### Which of the films with (0001) faces has the wanted surface energy: work so far

This search covers 10 films with (0001) faces. The aim is a surface energy of 0.31 J/m², with a tolerance of 0.07 J/m², and the surface energy is computed with PET-OMAD-S in UPET 0.3.1 for one candidate at a time. Previous calculations supply the mean nearest-neighbour distance of each candidate. They are summarised in the following table.

| candidate | crystal structure | film | mean nearest-neighbour distance (Å) |
|---|---|---|---|
| Mg(0001) | R-3m | 5.2 Å | 3.169 |
| Sc(0001) | hcp | 5.2 Å | 3.015 |
| Pt2Sn3(0001) | P6_3/mmc | 19.5 Å | 2.710 |
| Ir3W(0001) | P6_3/mmc | 8.8 Å | 2.615 |
| GaCu3(0001) | P6_3/mmc | 6.4 Å | 2.550 |
| Hf3Sb(0001) | P6_3/mmc | 10.3 Å | 3.016 |
| Pb(0001) | hcp | 11.7 Å | 3.365 |
| GaRu3(0001) | P6_3/mmc | 4.3 Å | 2.570 |
| Sb(0001) | R-3m | 14.7 Å | 2.912 |
| Ag(0001) | R-3m | 14.2 Å | 2.856 |

We let earlier results guide the search. For films with (0001) faces, those with a larger mean nearest-neighbour distance have mostly shown a lower surface energy.

We started with Ir3W(0001), which gives 2.75 J/m².

Since the value is too high, we picked Pb(0001), which has a larger mean nearest-neighbour distance of 3.365 Å. The result is 0.28 J/m².

This crystal meets the target within the tolerance, so no further candidates were needed after two runs.